At which share of Zr replaced by Hf does the lattice parameter a of ZrO2 (P2_1/c) reach 5.1753 Å, within 0.0010 Å? We answered this with calculations using PBE in the unnamed plane-wave code. Calculations are available only at 0, 25, 50, 75 and 100 %, so the answer is limited to these settings.

A first calculation at 75 % yields 5.1682 Å.

Since the value is too low and one run cannot tell which way to go, we checked 50 % as well and found 5.1754 Å.

The target, 5.1753 Å, is thus reached within the tolerance after two runs, and the search ends.

Interpolated between the calculated points, the value would be exactly 5.1753 Å at around 50.3 %.